### Screening crystals of the NiAs type for a target shear modulus

Among 14 crystals of the NiAs type, a crystal is sought whose shear modulus equals 25.60 GPa to within 5.00 GPa. Candidates are calculated one after the other with PET-MAD-S 1.6 in UPET. The following table lists the volume per atom of the candidates, taken from earlier calculations.

```
candidate  volume per atom (Å³)
InAs                       23.3
YN                         15.0
NaBr                       27.1
GaAs                       19.2
MoN                        10.0
ZnCu                       12.5
ThBi                       35.4
InN                        12.9
GeSn                       24.5
AlAs                       18.2
HfC                        13.2
CuSn                       18.8
TaN                        10.6
LaBi                       37.6
```

For crystals of the NiAs type, earlier results indicate that the shear modulus is mostly lower where the volume per atom is larger. The choice of the next candidate follows this.

The first candidate is MoN, whose shear modulus comes out as 130.10 GPa. Since the value is too high, a candidate with a larger volume per atom follows, namely NaBr with 27.1 Å³. The calculation gives 9.86 GPa. A straight line through the last two results puts the target at a volume per atom of about 24.9 Å³. GeSn comes nearest among those left, at 24.5 Å³. It gives 8.37 GPa. The result for GeSn does not follow the rule of thumb, as it moved away from the target. The volume per atom is therefore not all that matters, and the search is continued. Since the value is too low, a candidate with a smaller volume per atom follows, namely InAs with 23.3 Å³. The calculation gives 14.11 GPa. Since the value is too low, a candidate with a smaller volume per atom follows, namely GaAs with 19.2 Å³. The calculation gives 14.05 GPa. Against the rule of thumb, GaAs lies further from the target than the previous candidate. The volume per atom alone therefore does not determine the result, and the search proceeds. As the value falls short of the target, the next candidate is chosen with a smaller volume per atom. This is AlAs (18.2 Å³), which yields 28.69 GPa. The search is complete, since this crystal meets the target, 25.60 GPa.